Search for the pressure that gives ZnSnO2 (P2_1/m) the wanted lattice parameter c

Calculations with r2SCAN+D3(BJ) (VASP 6.6.1) were used to establish which pressure brings the lattice parameter c of ZnSnO2 (P2_1/m) to 7.02 Å, with a tolerance of 0.02 Å. Only the settings 0, 5, 10 and 15 GPa were accessible in the calculations.

A value of 7.08 Å is obtained in the first run, at 10 GPa. So far the result is too high, and pressure usually shortens the lattice parameters. The search therefore moves to 15 GPa, where the value is 7.01 Å. That is close enough to 7.02 Å, and the search concludes after two runs. An interpolation between the runs places the exact value of 7.02 Å at roughly 14.29 GPa.